### Finding the pressure that gives Ag (fcc) a target mean nearest-neighbour distance

For Ag (fcc) we ask which pressure gives a mean nearest-neighbour distance of 2.833 Å within 0.002 Å. The answer comes from a series of PBE+D3(BJ) calculations carried out in VASP. We can only run the calculation at the following settings: 0, 1.5, 3, 4.5 and 6 GPa.

At 0 GPa, the starting point, the result is 2.878 Å. So far the result is too high. We know that pressure usually brings the atoms closer together, and this tells us which side to move to. The next setting is 1.5 GPa, and it gives 2.865 Å. Fitting a straight line through the last two results gives about 5.2 GPa. The next run is at 4.5 GPa, as close as we can get, and it gives 2.843 Å. A linear estimate from the last two runs puts the target near 5.9 GPa. We run at 6 GPa, the closest available setting, and get 2.833 Å. Since this lies within the tolerance, we stop here.